This search looks for a shear modulus of 36 GPa, within 2 GPa, among 10 crystals of space group R3m that contain oxygen, calculating one candidate at a time with SevenNet-0 in SevenNet.

Earlier calculations provide these volumes per atom for the candidates:

```
candidate    volume per atom (Å³)
LiHg5O3F5                   16.16
Ga2Cd3O6                    13.83
Zn2In2CdO6                  14.02
Ga6BiPO14                   12.11
CaHfO2F2                    12.47
AlInO3                      11.26
ZrHfGe2O6                   14.59
Al2Cd3O6                    12.97
MgZnAl3GaO8                  9.99
In2Cd3O6                    15.60
```

For crystals of space group R3m that contain oxygen, earlier results show volume per atom and shear modulus mostly moving in opposite directions. A larger volume per atom therefore points to a lower shear modulus. First calculated is Ga6BiPO14: 41 GPa. Too high, so the search moves to a larger volume per atom and takes CaHfO2F2 (12.47 Å³), which yields 57 GPa. For CaHfO2F2, the result moved away from the target. The volume per atom is only a rough guide, and another candidate comes next. Since the result lies above the target, Zn2In2CdO6 comes next, with a larger volume per atom of 14.02 Å³. Its value is 35 GPa. This crystal is the one sought, and the search ends.